Searching crystals of three elements for a given Debye temperature

Out of 11 crystals of three elements, we want the one with a Debye temperature of 185.7 K, give or take 9.0 K. Each candidate gets its own PBE run in VASP 6.6.1. Here is what earlier calculations give for the volume per atom of each candidate.

| candidate | structure | volume per atom (Å³) |
|---|---|---|
| SnPb3Te4 | P4/mmm | 34.8 |
| ScAlO3 | R3m | 10.6 |
| In4Sb3P | P-43m | 33.8 |
| TiZnNi2 | Pmmm | 12.9 |
| CoReP | Pnma | 11.9 |
| NaYS2 | R-3m | 22.9 |
| NiBiO3 | R3c | 11.7 |
| CaMg2Sb2 | P-3m1 | 28.9 |
| LiIn2Pd | Heusler | 18.3 |
| SnPbTe2 | P4/mmm | 34.2 |
| Sc3Cu2Ru | P-3m1 | 17.1 |

Earlier results on crystals of three elements tell us something. Volumes per atom and Debye temperatures mostly move in opposite directions there. A larger volume per atom points to a lower Debye temperature. That guides the search.

1. Start with TiZnNi2. It comes out at 361.2 K.
2. The value is too high, so we move to a larger volume per atom. We take LiIn2Pd (18.3 Å³) and get 231.6 K.
3. The straight line through the last two results hits the target near 20.2 Å³ in volume per atom. Of the crystals left, NaYS2 is nearest, with 22.9 Å³. It comes out at 353.4 K.
4. That's the wrong way for NaYS2, even though the rule of thumb said otherwise. So the volume per atom isn't everything. The search goes on. Since the last result was too high, a candidate with a larger volume per atom was taken. For In4Sb3P (33.8 Å³), 203.8 K was obtained.
5. Too high. So next we want a larger volume per atom. That's SnPb3Te4, at 34.8 Å³. It gives 184.1 K.

That matches 185.7 K. This is the one. It took five runs.